# Finding the biaxial strain in the (0001) plane that gives CeYCo6B4 (P6/mmm) a chosen density of states near the Fermi level

This section determines the biaxial strain in the (0001) plane that brings the density of states near the Fermi level of CeYCo6B4 (P6/mmm) to 0.617 states/eV per atom within 0.006 states/eV per atom. The calculations use r2SCAN in the unnamed code. The setting must come from the list -3, -1.5, 0, +1.5 and +3 %, as these are the only values at which a run is possible.

The search opens with a run at 0 %. It yields 0.525 states/eV per atom. The result lies below the target. Since a single run does not show the direction, we try -3 % next and obtain 0.504 states/eV per atom. Since the last change leads the wrong way, the next run goes to +1.5 % on the other side. It yields 0.566 states/eV per atom. We continue in the same direction, since the last step does not go far enough, and run at +3 %. This gives 0.621 states/eV per atom. With this value inside the tolerance, the search stops. It takes four runs in all.

The table below collects the runs just described and keeps the order in which they were carried out.

```
strain (%)  DOS within 0.4 eV of the Fermi level (states/eV per atom)
0                                                               0.525
-3                                                              0.504
1.5                                                             0.566
3                                                               0.621
```